**Finding a target volume per atom among crystals that contain potassium**

A volume per atom of 29.88 Å³, within 0.70 Å³, is looked for among 10 crystals that contain potassium. Candidates are calculated singly with PBEsol in VASP 6.6.1.

For each candidate, the mean atomic mass is known beforehand. These values are listed here.

| candidate | structure | mean atomic mass (u) |
|---|---|---|
| K2Si4O9 | P-1 | 22 |
| KVCuN2 | P-4m2 | 36 |
| K2CaSiO4 | I-42m | 26 |
| KNaAl2Ge2 | P4mm | 44 |
| K2AuAsCl6 | Fm-3m | 56 |
| KCoF3 | P4/mmm | 31 |
| RbKY2Cd2As4 | Cm | 83 |
| K4IBr2Cl | I4/mmm | 60 |
| KAlTeS | Pmm2 | 56 |
| KPb3 | Cu3Au type | 165 |

For crystals that contain potassium, earlier results indicate that the volume per atom is mostly larger when the mean atomic mass is higher. This trend was applied when selecting candidates.

A first calculation for K2AuAsCl6 yields 26.22 Å³. The result is below the target. RbKY2Cd2As4, whose mean atomic mass is higher (83 u), is calculated next, and 26.37 Å³ is obtained. Too low a value is found, so the search moves to a higher mean atomic mass. For KPb3, with 165 u, 30.68 Å³ is obtained. Search outcome: no match. According to the guiding rule and the values computed so far, the wanted crystal should have a mean atomic mass in the range 83 u to 165 u. No candidate left untested falls within this range. The closest value, 30.68 Å³, was given by KPb3.